Progress on adjusting strain along [010] under uniaxial stress to bring the volume per atom of ZrHfCo4Si4 (Cmmm) to a target value

The question for ZrHfCo4Si4 (Cmmm) is at which strain along [010] under uniaxial stress its volume per atom reaches 13.35 Å³, within 0.02 Å³. We answer it with PBE calculations in CP2K 2026.2. The setup allows runs at -3, -1.5, 0, +1.5 and +3 % only, and nothing in between.

The first run, at 0 %, gives 13.40 Å³. Our current value was too high. Physics helps here: stretching a crystal usually gives it more volume. That fixes the side of the next setting, -3 %, and the run there gave 13.25 Å³. Taking a straight line through the last two runs, we expect the target near -1.0 %. The run at -1.5 %, the nearest setting available, gives 13.32 Å³. The target of 13.35 Å³ lies between the results for -1.5 % and 0 %, which are neighbouring settings, but neither result falls within the tolerance. The closest is -1.5 %, at 13.32 Å³. A straight line between the two results reaches the target at about -0.9 %.